Search over uniaxial strain along z for a set volume per atom in WSi2 (I4/mmm)

This brief seeks the uniaxial strain along z that brings the volume per atom of WSi2 (I4/mmm) to 12.77 Å³ within 0.03 Å³, using LDA in the unnamed code. Only the following settings can be calculated: -3, -2.5, -2, -1.5, -1, -0.5, 0, +0.5, +1, +1.5, +2, +2.5 and +3 %.

At 0 %, the first result is 13.14 Å³. The value so far is too high. Since stretching a crystal usually gives it more volume, the next setting is -1.5 %, which gives 12.95 Å³. By a linear estimate the target lies at about -2.92 %. The nearest setting is -3 %, and it returns 12.75 Å³. That is close enough to 12.77 Å³, and the search finishes here.